## The pressure at which Si5Sn2C (Cmm2) reaches a target mean nearest-neighbour distance

Which pressure yields a mean nearest-neighbour distance of 2.182 Å (within 0.002 Å) for Si5Sn2C (Cmm2)? We answer with r2SCAN calculations in VASP. Runs are possible at 0, 1, 2, 3 and 4 GPa, and at no other setting.

We begin with 0 GPa. The result is 2.215 Å. The current result is too high. We use the fact that pressure usually brings the atoms closer together and choose 2 GPa as the next setting. This run gives 2.198 Å. A straight line through the last two runs reaches the target at about 3.9 GPa. The nearest available setting, 4 GPa, gives 2.183 Å. The result meets the target 2.182 Å within the tolerance, and we stop here after three runs.